# A search over the biaxial strain in its plane for a target maximum zone-centre phonon frequency without LO shift of NbS2 (single layer)

The target is a maximum zone-centre phonon frequency without LO shift of 376.0 cm⁻¹ for NbS2 (single layer), with a tolerance of 1.0 cm⁻¹. The setting to be varied is the biaxial strain in its plane. All runs use PBEsol in GPAW 26.7.0. Runs are possible at 0, +1.5, +3 and +6 %, and at no other setting.

A first calculation at 0 % yields 388.1 cm⁻¹. The value from the first run is too high. That run used the outermost setting, so nothing lies further in that direction. We therefore turn to +1.5 %, and obtain 375.8 cm⁻¹. That value falls within the tolerance, and the search stops here.